The aim is to determine the biaxial strain in the (0001) plane for which Al3SbAsP (P3m1) attains a mean nearest-neighbour distance of 2.432 Å, within a tolerance of 0.002 Å. The calculations are carried out in SIESTA with LDA. Calculations are available only at the following settings: -4.5, -3, -1.5 and 0 %.

At 0 %, the initial calculation yields 2.440 Å. So far the result is too high. It is known that stretching a crystal usually moves its atoms apart. The search therefore moves to -3 %, which yields 2.420 Å. A straight line through the last two runs reaches the target at about -1.2 %. The nearest available setting is -1.5 %, which gives 2.431 Å. With this result inside the tolerance, the search is complete after three runs.